Calculations with PBE in SIESTA are used to find the biaxial strain in the (001) plane at which the mean nearest-neighbour distance of Al2CuRh (P4mm) comes to 2.5568 Å, within 0.0030 Å. For this question the available settings are -2, -1, 0, +1 and +2 %. No other values can be computed.

A first run is made at 0 %. It gives 2.5400 Å.

Here the value is too low, and stretching a crystal usually moves its atoms apart. This points to +1 % as the next setting, which yields 2.5555 Å. This is close enough to the target to fall within the tolerance, and the search finishes with two runs.